Using r2SCAN in VASP, we calculate the band gap of 11 crystals that contain indium one by one until a value of 0.39 eV, within 0.07 eV, is found. Prior to these calculations, the structures were relaxed with PBEsol. As a guide, the known values of the mean atomic mass are listed below for each candidate.

| candidate | structure | mean atomic mass (u) |
|---|---|---|
| ScInO3 | R-3c | 41.55 |
| InFe2Co4Si | R-3m | 61.29 |
| AlGa4InAs6 | Cm | 72.52 |
| GaInBi2 | P-4m2 | 150.63 |
| Al3Ga4InSb8 | R3m | 90.55 |
| AlInCu2Te4 | I-4 | 97.41 |
| Ga3InN4 | P-4m2 | 47.50 |
| GaInTeSe | P4mm | 97.78 |
| LuIn2Pt | P4/mmm | 149.92 |
| In4GeO8 | C2/m | 50.76 |
| Sc3InN | Pm-3m | 52.74 |

For crystals that contain indium, earlier results indicate that the band gap is mostly smaller when the mean atomic mass is higher. The search makes use of this.

1. We start with AlGa4InAs6, which gives 1.02 eV.
2. Because this is too high, the search moves to GaInTeSe, a crystal with a higher mean atomic mass of 97.78 u. Its result is 0.00 eV.
3. A linear estimate from the last two results places the target near a mean atomic mass of 88.12 u. The closest remaining candidate is Al3Ga4InSb8 (90.55 u), which yields 0.43 eV.

This crystal matches the target of 0.39 eV within the tolerance and is the one that was looked for.